Among 8 crystals that contain potassium, the search is for one with a minimum direct gap of 4.35 eV within 0.07 eV, using PBE0@PBE calculations in GPAW, one candidate at a time. All calculations start from structures previously relaxed with PBE. Already known for all candidates, the mean atomic mass is listed below.

| candidate | structure | mean atomic mass (u) |
|---|---|---|
| K4SnS4 | P-43m | 44.82 |
| KAgPdBr4 | Pmmm | 81.86 |
| K2SnPbI6 | P4/mmm | 116.55 |
| K2Hg3Ge2S8 | C2 | 72.11 |
| KSbO3 | R-3 | 41.77 |
| KLiTa2O6 | Pmm2 | 50.39 |
| K4PdPtF12 | R-3m | 38.10 |
| KLiHfN2 | P-4m2 | 50.51 |

Among crystals that contain potassium, a higher mean atomic mass has mostly gone with a smaller minimum direct gap in earlier results. The choice of candidates follows this trend.

First in line is K2Hg3Ge2S8, whose minimum direct gap is 3.72 eV.

This is too low, so a crystal with a lower mean atomic mass is next: KLiHfN2, with 50.51 u. It gives 4.38 eV.

Here the search stops, since this crystal meets the target within the tolerance.